The density of Cu (hcp) depends on the biaxial strain in the (0001) plane. We look for the biaxial strain in the (0001) plane that gives 9.150 g/cm³, within 0.020 g/cm³. For this we run PBE calculations in SIESTA. Settings in between cannot be run. The allowed settings are -2, -1, 0, +1 and +2 %.

We start at 0 %. The result is 8.885 g/cm³. The last result was too low. The next step follows from the fact that stretching a crystal usually lowers its density. We therefore try -2 %. The run gives 9.139 g/cm³. The tolerance is met. The search took two runs in total.